Calculations with SevenNet-l3i5 in SevenNet 0.13.0 were performed for one candidate at a time, to identify which of 13 crystals that contain calcium has an elastic constant C12 of 79 GPa within 2 GPa.

Earlier calculations give the following values of the formation energy for the candidates.

| candidate | formation energy (eV/atom) |
|---|---|
| Ca3ZnO4 (Pm-3m) | -2.49 |
| CaSnBi2O6 (R-3) | -1.72 |
| BaCaTi2O6 (P4mm) | -3.09 |
| Ca2ZrSnO6 (P4/mmm) | -2.58 |
| SrCaCu2S4 (P4/mmm) | -1.03 |
| CaZrNi2Sb2 (R3m) | -0.74 |
| CaPb3 (Cu3Au type) | -0.32 |
| Ca2LaRuO6 (R-3) | -2.37 |
| CaCuH3 (cubic perovskite) | -0.31 |
| CaAsO3 (Fm-3m) | -1.81 |
| CaZrO3 (P4mm) | -3.13 |
| CaTi2GeO6 (Fm-3m) | -2.52 |
| BaCaHf2O6 (P4/mmm) | -3.31 |

Earlier results for crystals that contain calcium show that those with a higher formation energy mostly have a lower elastic constant C12. This trend guided the choice of candidates.

For BaCaTi2O6, the first candidate, the calculated elastic constant C12 is 113 GPa. The result is too high. The next candidate, CaAsO3, has a higher formation energy (-1.81 eV/atom) and gives 102 GPa. Since the value exceeds the target, SrCaCu2S4 was taken next because of its higher formation energy of -1.03 eV/atom. The result is 62 GPa. Connecting the last two results by a straight line gives a formation energy of about -1.36 eV/atom for the target. The next candidate, CaSnBi2O6 (-1.72 eV/atom), gives 66 GPa. The search was stopped after four runs. According to the results so far and the rule used to select candidates, the sought crystal should have a formation energy in the range -1.81 eV/atom to -1.72 eV/atom. No untried candidate lies in this range, and the closest value obtained was 66 GPa, for CaSnBi2O6.